**Biaxial strain in the (10-10) plane as a control on the mean nearest-neighbour distance of AlN (wurtzite)**

The aim here is to find the biaxial strain in the (10-10) plane at which AlN (wurtzite) attains a mean nearest-neighbour distance of 1.8944 Å, to within 0.0004 Å. The mean nearest-neighbour distance is computed with MEAM in LAMMPS 22 Jul 2025. No settings other than -0.8, 0, +0.8 and +1.6 % were considered in the runs.

We begin at 0 %, where the calculation yields 1.8930 Å. The current value is too low, and the physics offers a clear guide here: stretching a crystal usually moves its atoms apart. Following this, the search turns to +1.6 %, where the value is 1.8959 Å.

A straight line through the last two runs reaches the target at about +0.77 %. The nearest available setting is +0.8 %, which gives 1.8942 Å. That result is close enough to the target, so no further runs are needed. In total the search took three runs.

The table below lists every run described above, in the order in which it was carried out.

```
strain (%)  mean nearest-neighbour distance (Å)
0                                        1.8930
1.6                                      1.8959
0.8                                      1.8942
```